At which strain along [1-100] under uniaxial stress does the volume per atom of SrGa2 (P6/mmm) reach 24.67 Å³, within 0.03 Å³? You answer this with PBEsol calculations in GPAW. You can run the calculation only at -4.5, -3, -1.5 and 0 %.

The first run, at 0 %, gives 25.32 Å³. The current value is too high. From physics we know that stretching a crystal usually gives it more volume, so −3 % is the sensible next choice. It yields 24.85 Å³. From a linear estimate, the target lies at about −4.1 %. You run the nearest setting, −4.5 %, which gives 24.65 Å³. That meets the target within the tolerance. The search ends here, after three runs.